Films with (001) faces that contain tin: selection of a crystal with a given surface energy

A crystal with a surface energy of 0.47 J/m², within a tolerance of 0.04 J/m², is sought among 11 films with (001) faces that contain tin. Calculations are performed one crystal at a time, with r2SCAN in the unnamed code. The following values of mean nearest-neighbour distance were taken from earlier calculations on the candidates.

| candidate | crystal structure | film | mean nearest-neighbour distance (Å) |
|---|---|---|---|
| CaRu4Sn6(001) | I-42m | 4.9 Å | 2.7734 |
| SnO2(001) | Pbcn | 5.2 Å | 1.9964 |
| InAuSn(001) | C2/m | 11.6 Å | 2.8091 |
| IrSnSe(001) | P2_1/c | 8.9 Å | 2.4794 |
| Sn4S5(001) | I4/m | 8.3 Å | 2.6588 |
| AuSnSb(001) | P2_13 | 13.3 Å | 2.6896 |
| PtSn4(001) | Ccce | 12.8 Å | 2.7011 |
| Cu3Sn(001) | Pmmn | 9.6 Å | 2.5706 |
| Ti2GeSnO8(001) | Immm | 9.8 Å | 1.8858 |
| Ni3Sn2(001) | Pnma | 8.2 Å | 2.5008 |
| AuSn4(001) | Ccce | 13.0 Å | 2.7835 |

Earlier results for films with (001) faces that contain tin show that those with a larger mean nearest-neighbour distance mostly have a lower surface energy. This is used to guide the choice of candidates.

The search begins with Ni3Sn2(001), giving 1.26 J/m². Since the value was above the target, InAuSn(001) was tried next, with a larger mean nearest-neighbour distance of 2.8091 Å. The result was 0.42 J/m². Joining the last two results by a straight line, the target corresponds to a mean nearest-neighbour distance of approximately 2.7907 Å. The calculation for AuSn4(001), the nearest remaining candidate at 2.7835 Å, gave 0.46 J/m². This crystal reproduces 0.47 J/m² within the tolerance and is therefore the one that was looked for.